At what strain along [100] under uniaxial stress does TiTaSi4 (F222) reach a mean nearest-neighbour distance of 2.5377 Å, to within 0.0004 Å? To find out, we run r2SCAN calculations in VASP 6.6.1 at several settings. The settings available for a run are 0, +1.5, +3 and +4.5 %, and nothing in between.

We start at 0 % and get 2.5350 Å. So far the value is too low, and stretching a crystal usually moves its atoms apart. That points to +3 % as the next setting, and it gives 2.5405 Å. From the last two runs, a linear estimate lands at about +1.5 %. The closest setting we have is +1.5 %. There the value is 2.5376 Å. This is within the tolerance of the target, so the search stops here.

The runs described above are collected below in the order they were made.

```
strain (%)  mean nearest-neighbour distance (Å)
0                                        2.5350
3                                        2.5405
1.5                                      2.5376
```